**Finding a crystal among crystals of space group P4/mmm that has the wanted Young's modulus**

Question: which of 10 crystals of space group P4/mmm reaches a Young's modulus of 154 GPa, to within 5 GPa? Candidates are run one after another with SevenNet-0 in SevenNet. Earlier calculations have already provided the formation energy for all candidates. They are:

```
candidate   formation energy (eV/atom)
TiPbTeO2                        -1.250
HfSnSO2                         -1.945
Al2CoRu                         -0.675
Hg2TeSe                         -0.037
Cs2HgPbBr6                      -1.265
KNaTa2O6                        -2.688
InAg2Ge                          0.100
NiAg                             0.260
Al2CuIr                         -0.644
LuGaIn2                         -0.377
```

The choice is guided by earlier results for crystals of space group P4/mmm, where the Young's modulus is mostly lower when the formation energy is higher. The first candidate is Hg2TeSe, with a Young's modulus of 29 GPa. Too low. We move to a lower formation energy and try Cs2HgPbBr6 (-1.265 eV/atom), which gives 21 GPa. That went the wrong way: Cs2HgPbBr6 is further from the target, which shows that the formation energy doesn't decide everything. We carry on. Since that is too low, we pick KNaTa2O6, whose formation energy is lower at -2.688 eV/atom. Its result is 268 GPa. From the last two results, a straight line suggests a formation energy of roughly -2.031 eV/atom. We try HfSnSO2 (-1.945 eV/atom), the nearest remaining, and get 153 GPa. So this is the crystal we were looking for.